**Matching a required effective hole mass within crystals that contain silicon**

The effective hole mass is to be calculated, candidate by candidate, for 13 crystals that contain silicon until one matches 2.237 mₑ within 0.080 mₑ. All runs use PBEsol in GPAW 26.7.0.

The table lists the minimum direct gap for every candidate, taken from previous calculations.

\begin{tabular}{lrr}
\hline
candidate & structure & minimum direct gap (eV) \\
\hline
Si3Sn3N8 & C2 & 1.41 \\
SnSiO4 & P2\_1/c & 2.09 \\
HfPdSi & half-Heusler & 1.45 \\
TiSi2N4 & R3m & 1.59 \\
Mg2Cd2SiGeO8 & Imm2 & 1.72 \\
YTaSi2O8 & I-4m2 & 3.62 \\
TiZn2SiO6 & R3 & 2.84 \\
Si9Ge & Imm2 & 0.64 \\
Ti2Pt2SiGe & R3m & 1.20 \\
Si2GeSnO8 & Cmm2 & 2.38 \\
ZnHgSiSe2S2 & P-4 & 1.40 \\
Si5Ge & P2/m & 0.57 \\
SiGe5N8 & R-3m & 2.11 \\
\hline
\end{tabular}

The choice of the next candidate follows a trend seen in earlier results for crystals that contain silicon: a larger minimum direct gap mostly accompanies a larger effective hole mass. The search begins with ZnHgSiSe2S2. Its calculated effective hole mass is 0.578 mₑ. Since the value lies below the target, we choose YTaSi2O8, a crystal with a larger minimum direct gap (3.62 eV). It returns 2.393 mₑ. To lower the result, the search moves to a smaller minimum direct gap with TiZn2SiO6 (2.84 eV), which gives 2.288 mₑ. No further candidates need to be examined, since this crystal meets the tolerance.